The question here is which of 16 crystals of 5 elements has a Debye temperature of 556.03 K, within 10.00 K. We calculate the Debye temperature for one candidate at a time with PET-OMat-S in UPET.

We already have the mean atomic mass for each candidate, so we list it here:

| candidate | structure | mean atomic mass (u) |
|---|---|---|
| Hf2TaNbC2N2 | R3m | 85.36 |
| CdCu2PbTeS3 | Cm | 83.81 |
| MgZnCd2Te3Se | Pmm2 | 97.03 |
| Ag2HgSnSe2S2 | C2 | 94.64 |
| Mn2CoCuGeSn | P-6m2 | 70.62 |
| CuAgHgSiTe4 | I-4 | 113.81 |
| K2Li8NbVO10 | P1 | 19.89 |
| Al4In2BiAs4P | P3m1 | 73.10 |
| CeYZn2Cu2P4 | Pm | 61.08 |
| CoNi2PtSi2Ge2 | Pm | 71.60 |
| CdCuAgSiSe4 | I-4 | 78.47 |
| CdCuAgSnSe4 | I-4 | 89.80 |
| ZrTi2TaSi6Ge2 | C2 | 56.81 |
| Mg4CoNiIr10B4 | P4/m | 109.01 |
| Cd2Cu3AgSn2Se8 | C2 | 87.03 |
| CuAgHgGeSe4 | Ama2 | 95.06 |

For crystals of 5 elements, earlier results suggest that the mean atomic mass and the Debye temperature tend to move in opposite directions: a higher mean atomic mass mostly means a lower Debye temperature. That guides which candidate to try.

1. The first candidate is Mg4CoNiIr10B4, and its Debye temperature comes out as 365.20 K.
2. The result is below the target, so we move to a lower mean atomic mass and try CdCuAgSiSe4, at 78.47 u. It gives 222.29 K.
3. The result for CdCuAgSiSe4 moved away from the target, against the rule of thumb, so the mean atomic mass is not all that counts here. We carry on with the search. To bring the value up, we choose a crystal with a lower mean atomic mass, namely K2Li8NbVO10 (19.89 u). The result is 558.12 K.

This crystal meets the target of 556.03 K within the tolerance, and the search ends.